Task: determine the strain along [0001] under uniaxial stress for which the minimum direct gap of Si4PbC5 (R3m) equals 2.27 eV to within 0.01 eV, using GFN1-xTB calculations in tblite 0.8.0. The crystal structures had previously been relaxed with PBE. Calculations can only be run at the following settings: -1, -0.5, 0, +0.5 and +1 %.

A first calculation at 0 % yields 2.31 eV.

Too high, but the direction cannot be judged from one point. A second run at -1 % gives 2.36 eV.

Linearly, the target would lie at about +0.80 %. The closest setting available is +1 %. It gives 2.26 eV.

The result agrees with the target of 2.27 eV within the tolerance, so no further runs are needed.